**Which of the crystals that contain selenium has the wanted maximum zone-centre phonon frequency without LO shift?**

Task: among 12 crystals that contain selenium, find one with a maximum zone-centre phonon frequency without LO shift of 252.65 cm⁻¹, within 6.00 cm⁻¹. Each candidate is calculated separately with MACE-MPA-0 in MACE 0.3.16.

The mean atomic mass of each candidate is already known and is listed below:

```
candidate    structure  mean atomic mass (u)
MgSeO               R3                    40
Sr2YInSe5       Cmc2_1                    86
HgCdSe2           P3m1                   118
AlGaSe5            I-4                    70
Mg2Cd4Se3S3       P3m1                    69
Mg5ZnSe6        P4/mmm                    55
Co3Se4           Fd-3m                    70
Ge2PbSe3          Immm                    98
In4CdAs4Se         R3m                    95
RbHgSe            Cmcm                   122
Ba2ScNbSe6       Fm-3m                    89
Hg2Pb2SeS3         R3m                   124
```

The choice is guided by earlier results for crystals that contain selenium, where a lower maximum zone-centre phonon frequency without LO shift is mostly found together with a higher mean atomic mass.

Starting with Ba2ScNbSe6, the result is 235.22 cm⁻¹. With the value below the target, Sr2YInSe5 is chosen for its lower mean atomic mass of 86 u. It yields 250.56 cm⁻¹. Since the result lies within the tolerance, the search is over and this crystal is the one sought.